The workflow varies the strain along [1-100] under uniaxial stress for LiTiO2 (R-3m). It stops when the calculated volume per atom is within 0.01 Å³ of 9.00 Å³. All runs use PET-MAD-S 1.6 in UPET 0.3.1. Runs are possible only at the following settings: -1.6, -0.8, 0, +0.8 and +1.6 %.

Run one uses -1.6 %. It yields 8.89 Å³. The current value is too low. It is known that stretching a crystal usually gives it more volume. The search therefore moves to 0 %, which gives 8.96 Å³. A straight line through the last two runs reaches the target at about +0.91 %. The nearest available setting is +0.8 %. The run at +0.8 % gives 9.00 Å³. The target of 9.00 Å³ is reached within the tolerance. The search stops after three runs.